Search among crystals of space group Pmn2_1 that contain silicon for a target mean nearest-neighbour distance

Target: mean nearest-neighbour distance of 2.342 Å (tolerance 0.006 Å). Candidates: 10 crystals of space group Pmn2_1 that contain silicon. Method: PET-OMat-S, UPET, one candidate per run. Mean atomic mass of the candidates, known in advance:

```json
[
  {"candidate": "Ti2SiC", "mean atomic mass (u)": 34},
  {"candidate": "ScNbRu2Si2", "mean atomic mass (u)": 66},
  {"candidate": "NiAuSi2", "mean atomic mass (u)": 78},
  {"candidate": "NiPtSiGe", "mean atomic mass (u)": 89},
  {"candidate": "PdIrSiGe", "mean atomic mass (u)": 100},
  {"candidate": "PdPtSiGe", "mean atomic mass (u)": 101},
  {"candidate": "VCo2MoSi2", "mean atomic mass (u)": 53},
  {"candidate": "Fe4Co2SiGe", "mean atomic mass (u)": 55},
  {"candidate": "PtIrSiGe", "mean atomic mass (u)": 122},
  {"candidate": "NiIrSiGe", "mean atomic mass (u)": 88}
]
```

The choice of the next candidate follows a trend seen in earlier results for crystals of space group Pmn2_1 that contain silicon: a higher mean atomic mass mostly comes with a larger mean nearest-neighbour distance.

The first candidate is Fe4Co2SiGe. Its mean nearest-neighbour distance is 2.427 Å. This is too high, so a crystal with a lower mean atomic mass is next: Ti2SiC, with 34 u. It gives 2.182 Å. Fitting a straight line to the last two points gives a mean atomic mass of about 48 u. VCo2MoSi2, at 53 u, is the nearest match left. It yields 2.345 Å. The crystal sought has been found, after three runs.